The task here is to find the pressure at which SrAs2O6 (P-31m) has a volume per atom of 12.12 Å³, allowing 0.04 Å³ either way. The calculations use PET-OMat-S in UPET. For this question, I am limited to 0, 2, 4 and 8 GPa.

The first run, at 2 GPa, gives 12.74 Å³. My result is too high at this point. Since pressure lowers the volume per atom, the next setting should be 8 GPa. It gives 12.14 Å³. With this I have reached 12.12 Å³ within the tolerance, after two runs in all.